This section determines the strain along [001] under uniaxial stress that gives TiAl3 (I4/mmm) a mean nearest-neighbour distance of 2.7051 Å, within 0.0007 Å, from PET-MAD-S 1.6 calculations in UPET 0.3.1. The available settings are limited to -0.8, 0, +0.8 and +1.6 %.

A first run at 0 % gives a value of 2.7065 Å.

Since one run alone does not reveal the direction and the value is too high, we try +0.8 % next and obtain 2.7031 Å.

No setting meets the tolerance. The target of 2.7051 Å lies between the results for 0 % and +0.8 %, which are neighbouring settings, but neither result falls within the tolerance. The closer of the two is 0 %, with 2.7065 Å. A linear interpolation between the two results reaches the target at about +0.33 %.